Which shear strain between [1-100] and [11-20] gives GaN (wurtzite) a phonon-limited hole mobility at 300 K of 144 cm²/(V s), within 4 cm²/(V s)? To find out, we ran PBEsol calculations in Quantum ESPRESSO at several settings. Mobilities combine HSE06 bands (VASP) with GGA electron–phonon couplings (Quantum ESPRESSO). Only the settings 0, +2.25, +4.5 and +6.75 % were available for the runs.

The first run, at 0 %, gives 60 cm²/(V s). Since the value from the first run is too low and that run already used the end of the range, every remaining candidate lies on one side. The next candidate, +2.25 %, gives 106 cm²/(V s). Based on a linear estimate through the last two runs, the target should lie at about +4.1 %. At +4.5 %, the nearest available setting, the result is 132 cm²/(V s). Since the result is closer but still short of the target, we continue to +6.75 %, which yields 141 cm²/(V s). The result is close enough to the target of 144 cm²/(V s), and the search stops after four runs.

The complete set of runs, in order of execution, is given in the table that follows.

```
strain (%),hole mobility at 300 K (cm²/(V s))
0,60
2.25,106
4.5,132
6.75,141
```